Calculations with SevenNet-l3i5 in SevenNet were run on 12 crystals of space group Immm that contain silicon, one at a time, to find one whose shear modulus reached 38.6 GPa within 4.0 GPa. The volume per atom of each candidate was already known from earlier calculations:

| candidate | volume per atom (Å³) |
|---|---|
| ZrHf2Si4SnO16 | 10.389 |
| WSi3O8 | 9.187 |
| NiRu2Si6 | 14.271 |
| HfSiSn2O8 | 11.501 |
| HfSi3O8 | 9.213 |
| WMo3Si8 | 13.631 |
| NiPt2Si6 | 15.262 |
| CoPt2Si6 | 14.830 |
| TiNbSi2 | 15.454 |
| Hf2SiGeO8 | 10.764 |
| Si3SnO8 | 9.092 |
| SiGe2SnO8 | 10.006 |

Previous results for crystals of space group Immm that contain silicon had shown that the shear modulus was mostly lower where the volume per atom was larger. This was used to pick candidates.

1. A first calculation on NiPt2Si6 gave a shear modulus of 18.8 GPa.
2. The last result was below the target. Next was NiRu2Si6, chosen for its smaller volume per atom of 14.271 Å³, and it gave 37.4 GPa.

The value fell within the tolerance, so the search ended with this crystal.